Objective: a density of 3.568 g/cm³ ± 0.400 g/cm³ among 16 crystals of space group R3 that contain nitrogen. Method: r2SCAN in the unnamed plane-wave code, one candidate per run.

For guidance, the mean atomic mass of each candidate is known and tabulated here.

| candidate | mean atomic mass (u) |
|---|---|
| ZrHf3WMoN6 | 82.5 |
| Sc2AlN3 | 26.5 |
| ScGa5N6 | 39.8 |
| CrWN2 | 66.0 |
| TaWMoN3 | 83.8 |
| CrW3Mo2N6 | 73.3 |
| Y2Sc3GaN6 | 38.9 |
| Ge3Sn3N8 | 49.0 |
| WMoN2 | 77.0 |
| AlGa5N6 | 38.3 |
| AlGa2N3 | 34.7 |
| ZrHf3Mo2N6 | 75.2 |
| Ga5InN6 | 45.6 |
| Cr2W3MoN6 | 69.6 |
| AlB2N3 | 15.1 |
| Sc3GaIn2N6 | 43.2 |

Among crystals of space group R3 that contain nitrogen, a higher mean atomic mass has mostly gone with a higher density in earlier results, and the search uses this to choose the next candidate. WMoN2 is calculated first and gives 12.772 g/cm³. The value exceeds the target. Next is Sc2AlN3, which has a lower mean atomic mass (26.5 u). Result: 3.547 g/cm³. The value agrees with 3.568 g/cm³ within tolerance, which identifies this crystal as the one being searched for.